Finding the biaxial strain in the (001) plane at which SnO (P4/nmm) reaches a set in-plane stress

Goal: an in-plane stress of -3.5 GPa for SnO (P4/nmm), within 0.3 GPa, by adjusting the biaxial strain in the (001) plane. All runs use PBE+D3(BJ) in VASP. Runs are possible at -2, -1, +1 and +2 %, and at no settings outside this list.

The run at +1 % comes first and gives 1.6 GPa. So far the result has been too high. More stretching needs more tensile stress, which is why I chose -1 % for the next run. The result was -1.7 GPa.

Drawing a straight line through the last two points, I expect the target at about -2.1 %. The run at -2 %, the nearest setting, gives -3.5 GPa. The value is within the tolerance, which completes the search in three runs.